This search varies the biaxial strain in the (110) plane for TiN (rock salt) until its density comes within 0.01 g/cm³ of 5.31 g/cm³. Each run uses PET-MAD-S 1.6 in UPET 0.3.1. Runs are possible only at -1, 0, +1 and +2 %.

At 0 %, the first result is 5.39 g/cm³.

Because stretching a crystal usually lowers its density, a value that is too high calls for a step toward +2 %. That run yields 5.24 g/cm³.

A straight line through the last two results puts the target at roughly +1.1 %. At +1 %, the nearest setting available, the value is 5.31 g/cm³.

This meets the target of 5.31 g/cm³ within the tolerance, and the search stops.